Which of 13 crystals of space group P4/mmm has a Debye temperature of 516.4 K, within 20.0 K? The Debye temperature is calculated for one candidate at a time, with LDA in VASP. Earlier calculations provide the volume per atom of all candidates. They are collected in the table below.

| candidate | volume per atom (Å³) |
|---|---|
| Mg3ZnSe4 | 19.22 |
| Al2CoCu | 11.73 |
| YSc2GaN4 | 11.47 |
| Ba2SeS | 32.56 |
| Al5AgWMo | 14.94 |
| CaLa | 34.96 |
| HfTiN2 | 10.24 |
| ScInN2 | 11.65 |
| BaNbSO2 | 16.32 |
| TiAlN2 | 8.74 |
| BaCaSn2O6 | 13.21 |
| CsPbBr2Cl | 37.10 |
| TaAlPb2O6 | 11.90 |

In crystals of space group P4/mmm, the volume per atom and the Debye temperature mostly move in opposite directions, as earlier results show. Those with a larger volume per atom thus tend to have a lower Debye temperature. This guided the search.

The search starts with ScInN2. The result is 636.5 K.

The value is too high. The search moves to a larger volume per atom. BaNbSO2, with 16.32 Å³, gives 457.9 K.

A straight line through the two latest results points to a volume per atom near 14.79 Å³. Al5AgWMo has a volume per atom of 14.94 Å³, the closest among those left. The result is 487.8 K.

This lies below the target. A smaller volume per atom is needed. BaCaSn2O6 has 13.21 Å³ and gives 528.8 K.

The crystal meets the condition. The search took four runs.